# Dependence of the lattice parameter c of Be2SiSnAs4 (I-4) on share of As replaced by Sb

This experiment determines, with PBEsol in VASP, the share of As replaced by Sb at which Be2SiSnAs4 (I-4) has a lattice parameter c within 0.05 Å of 11.16 Å. The protocol allows calculations at 0, 25, 50, 75 and 100 % and at no intermediate or further settings.

Run 1, at 100 %, gives 11.87 Å. The first run used an end setting of the range and its result was too high, so only settings on one side remain. The next is 75 %, which gives 11.62 Å. The last two runs, joined by a straight line, place the target at about 29 %. At 25 %, the nearest setting available, the result is 11.16 Å. This meets the target of 11.16 Å within the tolerance, and the search stops here.